## How to screen crystals of space group P3m1 for a target effective hole mass

Here we look for a crystal with an effective hole mass of 0.422 mₑ, within 0.006 mₑ, among 9 crystals of space group P3m1. One candidate at a time is calculated with RPBE using SIESTA 5.4.2.

Before we start, let's look at the minimum direct gap of each candidate, as found in earlier calculations.

| candidate | minimum direct gap (eV) |
|---|---|
| BeCdSeS | 1.102 |
| Na3Li3P2 | 1.008 |
| Zn3Be3Se5S | 2.138 |
| Na3Li3As2 | 0.601 |
| ZnBe2Cd3Se5S | 0.814 |
| Na3Li3Sb2 | 0.853 |
| BeCd3Se2S2 | 1.187 |
| Al3SbAs2 | 0.647 |
| MgCd3Se2S2 | 1.224 |

Earlier results for crystals of space group P3m1 show that those with a larger minimum direct gap mostly have a larger effective hole mass. We can use this to guide the choice.

1. First on the list is Na3Li3As2, which gives an effective hole mass of 0.284 mₑ.
2. Because the result is too low, we choose MgCd3Se2S2, whose minimum direct gap of 1.224 eV is larger. Its result is 0.419 mₑ.

The result for MgCd3Se2S2 is 0.419 mₑ, close enough to 0.422 mₑ, so the search ends after two runs.